The question for NiPtTe2 (R3m) is at which biaxial strain in the (0001) plane its in-plane stress reaches 2.32 GPa, within 0.20 GPa. We answer it with PBEsol calculations in VASP 6.6.1. Keep in mind that the calculations can only be done at -1.6, -0.8, +0.8 and +1.6 %.

The first run, at -0.8 %, gives -1.23 GPa. So far the result is too low. We know that more stretching needs more tensile stress, so that points to +1.6 % as the next setting. It gives 2.42 GPa. Close enough to the target of 2.32 GPa, so we are done after two runs. Interpolated between runs, the setting for exactly 2.32 GPa comes to about +1.534 %.